Runs in the unnamed code with PBE+D3(BJ) are used to find the biaxial strain in the (010) plane at which the density of SnTeS (P2_1/m) comes to 5.67 g/cm³, to within 0.01 g/cm³. Runs are possible only at 0, +1, +2 and +3 %.

The first run, at 0 %, gives 5.81 g/cm³. So far the result is too high. It is known that stretching a crystal usually lowers its density. The search therefore moves to +1 %, which gives 5.75 g/cm³. Drawing a straight line through the last two results puts the target near +2.3 %. At +2 %, the nearest available, the value is 5.67 g/cm³. That is within the tolerance, so the search ends here.

All runs described above, in the order they were made:

| strain (%) | density (g/cm³) |
|---|---|
| 0 | 5.81 |
| 1 | 5.75 |
| 2 | 5.67 |